Which of 10 crystals of space group P31m that contain nitrogen has a maximum zone-centre phonon frequency without LO shift of 692.30 cm⁻¹, within 6.00 cm⁻¹? The maximum zone-centre phonon frequency without LO shift is calculated with PET-MAD-S 1.6 in UPET 0.3.1, one candidate at a time. The table lists the bulk modulus of the candidates, as obtained in earlier calculations.

<table>
<tr><th>candidate</th><th>bulk modulus (GPa)</th></tr>
<tr><td>ScIn5N6</td><td>135.5</td></tr>
<tr><td>Sc5AlN6</td><td>157.2</td></tr>
<tr><td>AlGa3In2N6</td><td>173.2</td></tr>
<tr><td>ScAl2In3N6</td><td>162.6</td></tr>
<tr><td>Al5GaN6</td><td>192.8</td></tr>
<tr><td>Ta4CN</td><td>253.7</td></tr>
<tr><td>TiWN</td><td>251.5</td></tr>
<tr><td>YIn5N6</td><td>130.1</td></tr>
<tr><td>Al2Ga3InP3N3</td><td>115.8</td></tr>
<tr><td>In5BN6</td><td>166.4</td></tr>
</table>

In earlier results for crystals of space group P31m that contain nitrogen, the maximum zone-centre phonon frequency without LO shift is mostly higher when the bulk modulus is higher. This relation is used to select the next candidate.

For In5BN6, the first candidate, the maximum zone-centre phonon frequency without LO shift comes out as 790.62 cm⁻¹.

Since the value exceeds the target, a crystal with a lower bulk modulus is chosen next. This is Al2Ga3InP3N3, at 115.8 GPa, which gives 579.05 cm⁻¹.

Drawing a straight line through the two latest results gives a bulk modulus of roughly 142.9 GPa. Among the candidates left, ScIn5N6 (135.5 GPa) is closest and gives 579.02 cm⁻¹.

For ScIn5N6, the result departed from the target, in contrast to the expected trend. This shows that the bulk modulus alone does not decide the result. The search continues. With the result too low, the search turns to a higher bulk modulus. ScAl2In3N6, with 162.6 GPa, gives 695.63 cm⁻¹.

The result agrees with the target of 692.30 cm⁻¹ within the tolerance. The search ends with this crystal.